Biaxial strain in the (001) plane and the volume per atom of Si9Ge (I-4)

The task is to find the biaxial strain in the (001) plane at which Si9Ge (I-4) has a volume per atom of 19.955 Å³, to within 0.020 Å³. Calculations with Tersoff, run in LAMMPS, are used for this. Calculations are available only at the following settings: -2.4, -1.6, -0.8 and 0 %.

A first calculation at 0 % gives 20.274 Å³. So far the value is too high. It is known that stretching a crystal usually gives it more volume. The search therefore moves to -0.8 %, with the result 20.114 Å³. From a linear estimate based on the last two runs, the target should be reached at roughly -1.60 %. The nearest available setting is -1.6 %, so the next run is made there. It gives 19.955 Å³. This is within the tolerance, so the search ends.